Strain along [001] under uniaxial stress required for a given uniaxial stress in TiRuPb2O6 (I4/m)

At which strain along [001] under uniaxial stress does the uniaxial stress of TiRuPb2O6 (I4/m) reach 1.57 GPa, within 0.30 GPa? This is determined by calculations with r2SCAN in the unnamed plane-wave code. Calculations can be carried out at -1.6, -0.8, +0.8 and +1.6 % and at no other settings.

The search begins at -1.6 %, which gives -3.70 GPa. Because more stretching needs more tensile stress, and the value obtained so far is too low, the search was moved to +0.8 %. This run gave 1.66 GPa. This meets the target of 1.57 GPa within the tolerance. No further runs were made.